Find, among 15 crystals that contain tantalum, one with a density of states near the Fermi level of 0.65 states/eV per atom within 0.02 states/eV per atom. Each candidate is calculated in turn with r2SCAN+rVV10 in the unnamed plane-wave code.

Below, mean nearest-neighbour distance for each candidate, taken from earlier calculations.

<table>
<tr><th>candidate</th><th>mean nearest-neighbour distance (Å)</th></tr>
<tr><td>Ba2TiTaO6 (Fm-3m)</td><td>2.1832</td></tr>
<tr><td>TaNiSi4 (R-3m)</td><td>2.3450</td></tr>
<tr><td>TaMo2S6 (C2/m)</td><td>2.4068</td></tr>
<tr><td>TaSe2 (P6_3/mmc)</td><td>2.5937</td></tr>
<tr><td>TaPb2BiO6 (P4/mmm)</td><td>2.2190</td></tr>
<tr><td>TiTaC2 (P4/mmm)</td><td>2.1916</td></tr>
<tr><td>TaCoTe2Se2 (P-6m2)</td><td>2.5686</td></tr>
<tr><td>SrTaO3 (cubic perovskite)</td><td>2.1770</td></tr>
<tr><td>TaWMoS6 (Cm)</td><td>2.4111</td></tr>
<tr><td>TiTaRu2 (P2/m)</td><td>2.6392</td></tr>
<tr><td>ZrTaNbRu3 (P4mm)</td><td>2.7159</td></tr>
<tr><td>ZrTaTe4 (P2/m)</td><td>2.8243</td></tr>
<tr><td>TaPtTe4 (P2/m)</td><td>2.7306</td></tr>
<tr><td>TaWS4 (Cm)</td><td>2.4219</td></tr>
<tr><td>TaMo (Cmmm)</td><td>2.7425</td></tr>
</table>

Use the trend found earlier for crystals that contain tantalum: a larger mean nearest-neighbour distance mostly means a higher density of states near the Fermi level. Calculating TiTaC2 first yields a density of states near the Fermi level of 0.28 states/eV per atom. To bring the value up, we choose a larger mean nearest-neighbour distance. TaCoTe2Se2 has 2.5686 Å and gives 0.65 states/eV per atom. This is the crystal sought, found after two runs.